The question is at which pressure the maximum zone-centre phonon frequency without LO shift of RbPbI2Br (P4/mmm) reaches 96.57 cm⁻¹, within 4.00 cm⁻¹. Calculations with PET-OMAD-S in UPET answer it. Calculations can be performed at 0, 1, 2, 3 and 4 GPa and at no other setting.

A first run at 2 GPa gives 141.43 cm⁻¹. The result lies above the target. The direction of change is not yet known. A second run follows at 3 GPa. It gives 158.36 cm⁻¹. A linear estimate from the last two runs gives about -0.6 GPa. The closest setting available is 0 GPa. The run there gives 97.23 cm⁻¹. The target of 96.57 cm⁻¹ is met within the tolerance. The search stops here.

Below, the runs are listed in the order in which they were carried out.

| pressure (GPa) | max. phonon at Γ, no LO shift (cm⁻¹) |
|---|---|
| 2 | 141.43 |
| 3 | 158.36 |
| 0 | 97.23 |